Calculations with GPAW 26.7.0, using revPBE, are employed to determine the strain along [1-100] under uniaxial stress at which the minimum direct gap of MoSe2 (P6_3/mmc) equals 1.41 eV to within 0.01 eV. All structures had been relaxed beforehand at the PBE+D3(BJ) level. Calculations are, however, available only at 0, +1, +2 and +3 %, so the answer must be drawn from these settings alone.

The calculation at 0 % returns 1.44 eV. +2 % is taken next, because the first run, made at the outermost setting, returned a value that was too high and so left only one direction open. The value at +2 % is 1.36 eV. Taking the last two results to lie on a straight line gives an estimate of about +0.8 %, and the run is made at the nearest available setting, +1 %. It gives 1.40 eV. The result lies within the tolerance, so no further runs are needed.